Among 13 crystals that contain aluminium, a crystal with an effective hole mass of 0.786 mₑ within 0.020 mₑ is sought. The effective hole mass is calculated for one candidate at a time, with PBEsol in Quantum ESPRESSO 7.5. The calculations were performed on structures relaxed in advance with PBE. The table below lists the band gap of each candidate, taken from earlier calculations.

| candidate | band gap (eV) |
|---|---|
| Al3SbAsP (P3m1) | 0.51 |
| TaAlPb2O6 (P4/mmm) | 1.54 |
| Sc2AlInN4 (P3m1) | 1.61 |
| MgHfAl2O6 (R32) | 3.77 |
| Al4SbAs3 (R3m) | 0.54 |
| Al6Sb3As2P (Cm) | 0.32 |
| Al6GaInB4As12 (P1) | 0.44 |
| Al5GaN6 (R3) | 3.51 |
| ScAlInN3 (Cm) | 1.70 |
| Al3AsP2 (P3m1) | 1.25 |
| Al5As3P2 (R3m) | 1.28 |
| Al2GaInN4 (P3m1) | 1.11 |
| Al3GaIn2N6 (P3m1) | 1.00 |

The choice is guided by earlier results for crystals that contain aluminium, in which a larger band gap mostly came with a larger effective hole mass. For Al6GaInB4As12, the first candidate, an effective hole mass of 0.162 mₑ is obtained. A larger band gap is sought because the last value is too low. The candidate Al5GaN6 (3.51 eV) is taken and gives 0.671 mₑ. As the last value lies below the target, MgHfAl2O6, with a larger band gap of 3.77 eV, follows. It yields 0.793 mₑ. This result is close enough to 0.786 mₑ, and the crystal is taken as the one sought. In total, three runs were made.